To find the pressure at which the band gap of ZrHf3O8 (Cmmm) is 4.141 eV, within 0.008 eV, I ran a series of calculations with r2SCAN in VASP. Bear in mind that the calculations can be set up at 0, 5, 10 and 15 GPa and at no other settings.

To begin with I tried 10 GPa, which gave 4.096 eV. The value was too low. A single run says nothing about the direction, so the second run went to 5 GPa, where the result was 4.045 eV. From a linear estimate based on the last two runs, the target should lie near 14.4 GPa, so I went to the nearest available setting, 15 GPa, and got 4.144 eV. This run, at 15 GPa, gave 4.144 eV, which is close enough to 4.141 eV, and so three runs were enough.